The search is for a crystal among 10 crystals of space group P4/mbm whose transverse speed of sound is 4.24 km/s within 0.10 km/s. Calculations with MACE-MPA-0 in MACE 0.3.16 are done for one candidate at a time. Earlier calculations provide volume per atom for all candidates, as summarised below.

```
candidate  volume per atom (Å³)
Sr2TiRuO6                  12.4
NbRuPb2O6                  13.5
SrHfO3                     14.0
Nb2MnB2                    11.4
MnCr2B2                     8.8
NaSbO3                     11.9
ScAlO3                      9.6
SrZrO3                     14.4
HfPbO3                     14.2
La2Cu2Ag                   23.8
```

Earlier results for crystals of space group P4/mbm indicate that those with a larger volume per atom mostly have a lower transverse speed of sound, and the choice was guided by this.

The first candidate is SrHfO3, for which a transverse speed of sound of 3.61 km/s is obtained. As the result is below the target, NaSbO3 was chosen next for its smaller volume per atom (11.9 Å³). This gives 4.22 km/s. This crystal meets the tolerance and is the one that was looked for.